Here I determine, with PBEsol calculations in GPAW, the biaxial strain in the (001) plane at which RbSr3AsSe2 (P4/mmm) has a volume per atom of 33.8 Å³ within 0.1 Å³. Only the settings -3, -2, -1 and 0 % can be calculated here.

The run at 0 % comes first and gives 35.7 Å³. The last result was too high. Since stretching a crystal usually gives it more volume, the target lies toward -1 %, and that run gave 35.1 Å³. A linear estimate gives about -3.2 %. The nearest setting to that is -3 %, where the result is 33.8 Å³. This result is within the tolerance, which ends the search after three runs.